**Crystals that contain tellurium: locating a crystal by its density**

Target: density equal to 4.76 g/cm³ within 0.20 g/cm³, among 10 crystals that contain tellurium. Method r2SCAN, code VASP, one candidate per run. The table lists the candidates and their mean atomic mass, which is known in advance.

| candidate | structure | mean atomic mass (u) |
|---|---|---|
| Be5Te | P3 | 29 |
| PdTe | WC type | 117 |
| SrTe | rock salt | 108 |
| SnTe | zinc blende | 123 |
| HgTe | P4/mmm | 164 |
| HgTe | P6_3/mmc | 164 |
| SrCaTe2 | R-3m | 96 |
| Sr2TeSe | R-3m | 95 |
| HfTe3 | Cu3Au type | 140 |
| BiTe | CsCl type | 168 |

Previous results for crystals that contain tellurium say that a higher mean atomic mass mostly means a higher density, at least within this group. The search relies on that. HfTe3 first: 8.86 g/cm³. Too high. Moving to a lower mean atomic mass, I ran Sr2TeSe (mean atomic mass 95 u) and got 4.64 g/cm³. This crystal meets the target within the tolerance. Total: two runs.